Using VASP with PBEsol, we vary the biaxial strain in the (100) plane for Ga2SbAs (P-4m2) until its maximum zone-centre phonon frequency without LO shift comes to 242 cm⁻¹, within 1 cm⁻¹. The setting can take the values -1.6, -0.8, 0, +0.8 and +1.6 %, and runs at intermediate settings are not possible.

A first run at 0 % yields 238 cm⁻¹. This is too low, and one run does not show which way to go. A second run at −0.8 % gives 242 cm⁻¹. With this, the target is met and the search is complete.